## Bi2TeSeS (R3m): setting the density by biaxial strain in the (0001) plane

This brief seeks the biaxial strain in the (0001) plane that brings the density of Bi2TeSeS (R3m) to 7.604 g/cm³ within 0.007 g/cm³, using PBE+D3(BJ) in VASP. The choice of setting is confined to -1, -0.5, 0, +0.5 and +1 %.

A first run at +0.5 % yields 7.540 g/cm³.

Because stretching a crystal usually lowers its density, a value that is too low points towards -0.5 %. That setting yields 7.606 g/cm³.

The result is close enough to the target, and no further runs are needed.

By interpolation between the runs, the setting for exactly 7.604 g/cm³ is about -0.470 %.